The question addressed is which of 11 crystals of space group Pmmm has a Fermi velocity of 5.6 ×10⁵ m/s, within 0.1 ×10⁵ m/s. The Fermi velocity is calculated one candidate at a time with PBEsol in GPAW 26.7.0.

For each candidate, the volume per atom has been determined in earlier calculations. These values are collected in the table below.

| candidate | volume per atom (Å³) |
|---|---|
| ZrTaSi2 | 16.434 |
| InCuAgRh | 15.312 |
| TaVSi2 | 14.143 |
| VWSi2 | 13.483 |
| AlCo2Pt | 12.322 |
| Ta2AlCu | 15.518 |
| TaCoRhRu | 13.489 |
| NbCoAgRu | 14.093 |
| CoNiPdPt | 12.816 |
| TiTaCoRu | 14.273 |
| HfRu2W | 15.611 |

In choosing candidates, use is made of earlier results for crystals of space group Pmmm, in which a higher Fermi velocity was mostly found where the volume per atom was larger.

A first calculation was made for TaVSi2, giving 5.2 ×10⁵ m/s. The value is too low. The search moves to a larger volume per atom. For TiTaCoRu, with 14.273 Å³, the result is 3.4 ×10⁵ m/s. Contrary to the rule of thumb, TiTaCoRu gave a value further from the target, which shows that the volume per atom does not decide the matter alone. The search was then continued. To bring the result up, a candidate with a larger volume per atom is needed. The next calculation is for ZrTaSi2, with a volume per atom of 16.434 Å³, and gives 5.6 ×10⁵ m/s. The target of 5.6 ×10⁵ m/s is met by this crystal, so the search is ended here.